To find which of 10 crystals of space group P2/m reaches a Fermi velocity of 2.1 ×10⁵ m/s (within 0.1 ×10⁵ m/s), I calculated candidates one after the other using PBE in VASP. From calculations done before, the volume per atom of each candidate is as follows:

| candidate | volume per atom (Å³) |
|---|---|
| Mn2CoNi | 11.36 |
| MnFeCo2 | 11.54 |
| ScVMo2 | 16.29 |
| Ag3Pt | 17.21 |
| PtIr3 | 15.16 |
| TiNbMo2 | 16.45 |
| ZrW2Mo | 17.17 |
| Fe2CoPd | 12.69 |
| ZrVMo2 | 16.58 |
| Fe2CoCu | 11.59 |

Earlier results for crystals of space group P2/m show that those with a larger volume per atom mostly have a higher Fermi velocity as well, so I used that to guide the choice.

1. I started with ZrVMo2, which gave 3.8 ×10⁵ m/s.
2. The value was above the target. Going to a smaller volume per atom meant Fe2CoPd, at 12.69 Å³, which gave 2.8 ×10⁵ m/s.
3. With the result too high, Fe2CoCu came next because of its smaller volume per atom (11.59 Å³). It gave 3.0 ×10⁵ m/s.
4. For Fe2CoCu the result went the opposite way from what the volume per atom suggested, so the volume per atom is not the only factor. Since the result was too high, I moved to a crystal with a smaller volume per atom, Mn2CoNi (11.36 Å³), and got 2.1 ×10⁵ m/s.

That matches the target of 2.1 ×10⁵ m/s, so the search among the crystals ended here after four runs.